# Locating a target lattice parameter c among crystals of the WC type

Which of 15 crystals of the WC type has a lattice parameter c of 5.87 Å, within 0.10 Å? The lattice parameter c is calculated with PBEsol in GPAW for one candidate at a time. The following table gives the known mean atomic mass of every candidate.

| candidate | mean atomic mass (u) |
|---|---|
| BP | 20.89 |
| NbC | 52.46 |
| ScN | 29.48 |
| TiZn | 56.62 |
| OsMo | 143.09 |
| PbSb | 164.48 |
| HfCr | 115.24 |
| SnP | 74.84 |
| CuRu | 82.31 |
| TaN | 97.48 |
| MoC | 53.98 |
| TiN | 30.94 |
| RuMo | 98.51 |
| TiRh | 75.39 |
| CdPb | 159.81 |

The choice of candidates rests on earlier results for crystals of the WC type: in these, a higher mean atomic mass usually comes with a larger lattice parameter c. ScN is taken first, with a result of 2.80 Å. This is too low, so a crystal with a higher mean atomic mass comes next: PbSb, with a mean atomic mass of 164.48 u. It gives 5.80 Å. The value matches 5.87 Å within the tolerance, so this is the crystal sought.